For CdS (zinc blende), we look for the strain along [111] under uniaxial stress that gives a volume per atom of 25.461 Å³ within 0.010 Å³. Each run is a calculation with r2SCAN in the unnamed code. Runs are available at 0, +0.8, +1.6 and +2.4 % and at no other settings.

Starting at 0 %, the value comes out as 25.384 Å³.
Because the current value is too low and stretching a crystal usually gives it more volume, the setting is moved accordingly. The run at +0.8 % gives 25.460 Å³.
This result lies within the tolerance of the target, and the search ends here.